Among 10 crystals that contain germanium, one with a band gap of 2.19 eV, within 0.09 eV, is sought. Calculations use HSE06 in the unnamed plane-wave code, one candidate per run. The calculations used structures previously relaxed with PBE.

Mean atomic mass is already known for each candidate:

```
candidate,structure,mean atomic mass (u)
SiGeSn2,P-4m2,84.53
MgTiGeSnO6,R3,35.95
HfSi4Ge2SnO16,C2,33.78
Si2GeSn,Pmm2,61.88
GeSnO4,Immm,42.56
Zr2HfGeO8,Pmm2,46.80
Zr4Pd3PtSi2Ge2,Pm,90.06
Si9Ge,R3m,32.54
Si3GeSn2,Cm,65.72
Hf3GeSn2N8,Pm,68.40
```

Among crystals that contain germanium, a higher mean atomic mass has mostly gone with a smaller band gap in earlier results. The search uses this to choose candidates.

The first candidate is HfSi4Ge2SnO16, with a band gap of 5.56 eV. SiGeSn2 follows, chosen for its higher mean atomic mass of 84.53 u. Result: 0.26 eV. A straight-line estimate gives a mean atomic mass of about 66.05 u. Of the remaining candidates, Si3GeSn2 at 65.72 u is nearest. Result: 0.59 eV. To raise the value, Zr2HfGeO8 (mean atomic mass 46.80 u, so lower) is tried: 2.28 eV. With this result inside the tolerance, this crystal is the answer. The search ends.